We look among 11 crystals of space group P2/m for one whose mean nearest-neighbour distance equals 2.6431 Å to within 0.0300 Å. Each candidate in turn receives an LDA calculation in SIESTA. For every candidate the mean atomic mass is already known. The table gives it.

```
candidate   mean atomic mass (u)
Nb3W                         116
TiPtTe4                      126
TaMoSe4                       99
TiNbV2O8                      31
ZrHfS4                        66
TaNb3O8                       49
NaScZn4N4                     39
RbY2AgF8                      44
CuAu3Sn4                     141
CoNi2Pd                       71
Al6Cu4IrRu                    59
```

Earlier results for crystals of space group P2/m show that those with a higher mean atomic mass mostly have a larger mean nearest-neighbour distance. This guides the choice of candidates.

We begin with Nb3W, which gives 2.7589 Å.

This result is too high, so we turn to a crystal with a lower mean atomic mass: CoNi2Pd, whose mean atomic mass is 71 u. It gives 2.5029 Å.

A straight line through the last two results puts the target at a mean atomic mass of about 96 u. Among the remaining candidates, TaMoSe4 comes nearest (99 u), and it gives 2.5571 Å.

This search does not reach its target of 2.6431 Å. After three runs, the results and the guiding rule confine the mean atomic mass of the wanted crystal to values between 99 u and 116 u, a range that no untried candidate occupies. The value nearest to it is 2.5571 Å, obtained for TaMoSe4.